# Searching crystals that contain tellurium for a wanted effective hole mass

Suppose we need an effective hole mass of 0.258 mₑ, within 0.010 mₑ, and have 10 crystals that contain tellurium to choose from. Using PBEsol in SIESTA 5.4.2, we calculate the effective hole mass of one candidate after another.

Here is the band gap of each candidate, as found in earlier calculations.

```
candidate           band gap (eV)
Be2HgTe2Se (Imm2)            1.16
Mg3Cd2Te2Se3 (R3m)           0.64
Mg4TeSeS2 (R3m)              1.34
Mg6SiTe2C (Fm-3m)            0.72
Zn4TeSe3 (P-43m)             1.13
Zn5Te4S (R3m)                0.57
ZnCdHgTe3 (Imm2)             0.32
MgTe (wurtzite)              2.45
Ge4SnTe5 (Cm)                0.38
MgZn5Te6 (P3m1)              1.33
```

We can use a trend from earlier results: in crystals that contain tellurium, a larger band gap usually comes with a larger effective hole mass. First comes Zn5Te4S: 0.200 mₑ. That is too low, so the next crystal should have a larger band gap: Mg6SiTe2C, with 0.72 eV. It gives 0.229 mₑ. The result is below the target, so we move to a larger band gap. The crystal Zn4TeSe3, at 1.13 eV, gives 0.212 mₑ. Zn4TeSe3 does not follow the rule of thumb, since its result is further from the target. So band gap is only a rough guide, and the search continues. Since the value is too low, the next candidate has a larger band gap: MgZn5Te6 with 1.33 eV, giving 0.253 mₑ. This crystal meets the target within the tolerance, and the search ends after four runs.